## Finding the share of Cd replaced by Hg at which CdO (rock salt) has the desired volume per atom

The task is to find the share of Cd replaced by Hg that gives CdO (rock salt) a volume per atom of 14.328 Å³ within 0.060 Å³. Each run is an r2SCAN calculation in the unnamed plane-wave code. The set of possible settings is fixed: 0, 25, 50, 75 and 100 %.

The first run is at 75 % and gives 14.021 Å³.

The result lies below the target, so a second point is needed to find the direction. At 100 % the value is 14.321 Å³.

That meets the target within the tolerance, and the search ends there.